## Finding the thickness of a film with (010) faces that gives TaVO5 (P2_1/m) a chosen mean nearest-neighbour distance

For TaVO5 (P2_1/m), the question is which thickness of a film with (010) faces gives a mean nearest-neighbour distance of 1.7895 Å, with a tolerance of 0.0010 Å. The runs use SevenNet-l3i5 in SevenNet. Calculations are available only at 3.7, 5.6, 7.5 and 9.3 Å.

Starting at 5.6 Å, the result is 1.7865 Å.

That is too low. To find out which way the value moves, a second run is made at 3.7 Å, and it gives 1.7815 Å.

Going the other way, the next run is at 7.5 Å, which gives 1.7891 Å.

That is close enough to the target of 1.7895 Å, and the search stops here.